For NbS (WC type), the share of S replaced by Se that gives a density of 7.949 g/cm³, within 0.070 g/cm³, is sought with PET-OMAD-S calculations in UPET. Runs can be made at 0, 25, 50, 75 and 100 % and at no other settings.

At 25 %, the result is 7.222 g/cm³.

Too low so far. With a single run the direction is unknown, so 75 % is tried next: 7.948 g/cm³.

This is within tolerance. Result: 7.948 g/cm³ at 75 %, after two runs.